# Biaxial strain in the (001) plane as a route to a target density in Cu2ZnSnS4 (I-4)

Which biaxial strain in the (001) plane gives Cu2ZnSnS4 (I-4) a density of 4.436 g/cm³, within 0.007 g/cm³, is determined here by calculations with PBE in GPAW. Runs could be performed at 0, +1, +2 and +3 % and at no other settings.

To begin with, a run at 0 % gives 4.449 g/cm³. Here the value was too high, and stretching a crystal usually lowers its density. The next setting chosen on that basis was +2 %, giving 4.383 g/cm³. The target lies between the results at 0 % and +2 %, so the next run is at +1 %, between the two. It gives 4.415 g/cm³. In the end, none of the available settings is suitable. The target of 4.436 g/cm³ sits between the results of 0 % and +1 %, neither of which is close enough. The best available is 0 %, at 4.449 g/cm³, while linear interpolation points to about +0.4 %.